Finding the biaxial strain in the (0001) plane that gives CoNiPt2 (P3m1) its target density

This memo tracks a search: for CoNiPt2 (P3m1), what biaxial strain in the (0001) plane brings the density to 15.8 g/cm³ within 0.1 g/cm³? Each run uses PET-OMat-S in UPET. The settings available for runs are -3, -1.5, 0, +1.5 and +3 %, and only those.

Our first run is at +1.5 %. It comes out at 15.3 g/cm³.

So far the result is too low. We know that stretching a crystal usually lowers its density, so that points to -1.5 % as the next setting. It gives 15.8 g/cm³.

Good enough: it is inside the tolerance band around 15.8 g/cm³, so no further runs are needed.